Among 13 crystals that contain antimony, we looked for one with a Young's modulus of 63.8 GPa, within 4.0 GPa. The Young's modulus was calculated with MACE-MPA-0 in MACE, candidate by candidate.

Each candidate had a formation energy from previous calculations. These values are listed below.

| candidate | formation energy (eV/atom) |
|---|---|
| Ga4B2SbAsP4 (C222) | -0.0946 |
| TaSbO4 (Cmmm) | -2.2262 |
| Mn2PtRuSb2 (Pmn2_1) | -0.0632 |
| Ga4Sb2AsP (Cm) | -0.2459 |
| RhIr3Sb4Se4 (R3) | -0.4814 |
| AlInSbAs (Pmm2) | -0.2196 |
| Al3Ga4InSb8 (P1) | -0.1596 |
| ScAlSb2O6 (R3m) | -2.3644 |
| MgZnGe2Sb4 (I-4) | -0.0094 |
| Al2Ga4SbPN4 (Cm) | -0.3946 |
| Mg3Si2GeSb6 (P31m) | 0.0336 |
| ZnSiSbAs (I2_12_12_1) | -0.0584 |
| GaIn3SbP3 (Amm2) | -0.2174 |

We relied on a trend seen in crystals that contain antimony. Where the formation energy was higher, the Young's modulus was mostly lower. The next candidate was picked on that basis. We started with TaSbO4. It gave 140.7 GPa. The result was above the target. We chose RhIr3Sb4Se4, whose formation energy was higher at -0.4814 eV/atom. It gave 188.5 GPa. The value for RhIr3Sb4Se4 went the wrong way. Formation energy did not explain everything. We kept searching. Since the result is too high, we moved to a higher formation energy and calculated Mg3Si2GeSb6 (0.0336 eV/atom), obtaining 17.9 GPa. A linear estimate placed the target at a formation energy of about -0.1050 eV/atom. Among the remaining crystals, Ga4B2SbAsP4 was closest at -0.0946 eV/atom. It came out at 79.5 GPa. This was too high. We picked ZnSiSbAs, with a higher formation energy of -0.0584 eV/atom. The result was 64.0 GPa. With 64.0 GPa, ZnSiSbAs was close enough to 63.8 GPa. The search used five runs.